## Picking one crystal from crystals of two elements by its lattice thermal conductivity at 300 K

Target: a lattice thermal conductivity at 300 K of 32 W/(m K), within 2 W/(m K), among 9 crystals of two elements. Calculations run one candidate at a time, with r2SCAN in VASP. Earlier calculations give the transverse speed of sound of every candidate:

| candidate | structure | transverse speed of sound (km/s) |
|---|---|---|
| SiC | P6_3mc | 7.96 |
| CaO | rock salt | 4.95 |
| Rb2Se | antifluorite | 1.45 |
| ZrO2 | P4_2/nmc | 3.52 |
| Mg2Si | antifluorite | 5.08 |
| Si7Ge | I-42m | 4.98 |
| InAs | zinc blende | 2.28 |
| SiO2 | P3_221 | 4.11 |
| TiO2 | I4_1/amd | 4.04 |

For crystals of two elements, earlier calculations found a higher lattice thermal conductivity at 300 K mostly where the transverse speed of sound is higher. The next candidate is picked on that basis.

1. The first candidate is InAs. Its lattice thermal conductivity at 300 K comes out as 27 W/(m K).
2. To raise the result, the next crystal has a higher transverse speed of sound: TiO2, at 4.04 km/s. Its calculation gives 11 W/(m K).
3. Contrary to the rule of thumb, TiO2 moved away from the target, so the transverse speed of sound is not all that matters. The search continues. Since the value is too low, SiO2 is tried next for its higher transverse speed of sound of 4.11 km/s. It gives 7 W/(m K).
4. The result for SiO2 moved away from the target, against the rule of thumb, so the transverse speed of sound is not all that counts. The search goes on. Since the value is too low, CaO is tried next for its higher transverse speed of sound of 4.95 km/s. It gives 31 W/(m K).

The search ends here, with this crystal as the answer.